Which biaxial strain in the (10-10) plane puts the density of WMo (R3) at 14.951 g/cm³, allowing 0.020 g/cm³ either way? Runs with r2SCAN in VASP provide the answer. The calculations could be run only at -3.6, -2.4, -1.2 and 0 %.

We start at 0 %. The result is 14.450 g/cm³.

A known effect guides the next step: stretching a crystal usually lowers its density. The value so far is too low. So the search moves to −2.4 %. That run gives 14.786 g/cm³.

A straight line through the last two runs reaches the target at about −3.6 %. The nearest available setting is −3.6 %, which gives 14.946 g/cm³.

This meets the target closely enough, and the search ends.